At which biaxial strain in the (001) plane does the mean nearest-neighbour distance of Cd7Te4Se2S (Cm) reach 2.7184 Å, within 0.0009 Å? Calculations with SevenNet-0 in SevenNet are used to answer this. Calculations are available at -1.6, -0.8, 0, +0.8 and +1.6 % and at no other settings.

We begin at +1.6 %, where the calculation yields 2.7205 Å.

So far the result is too high. It is known that stretching a crystal usually moves its atoms apart, and this points the search toward +0.8 %. The value there is 2.7161 Å.

No available setting meets the target of 2.7184 Å within the tolerance. It lies between the results for +0.8 % and +1.6 %, which are neighbours, and the nearer one is +1.6 %, giving 2.7205 Å. Joining the two results by a straight line gives about +1.22 %.